The question is which biaxial strain in the (0001) plane brings the in-plane stress of GaInSeS (R3m) to −0.93 GPa within 0.20 GPa. I calculate this with PBE+D3(BJ) in Quantum ESPRESSO 7.5. Only the settings -1.6, -0.8, +0.8 and +1.6 % can be calculated here.

The run at +0.8 % comes first and gives 0.82 GPa.

The last result was too high. Since more stretching needs more tensile stress, the target lies toward −0.8 %, and that run gave −0.87 GPa. That is close enough to the target of −0.93 GPa, and the search ends here.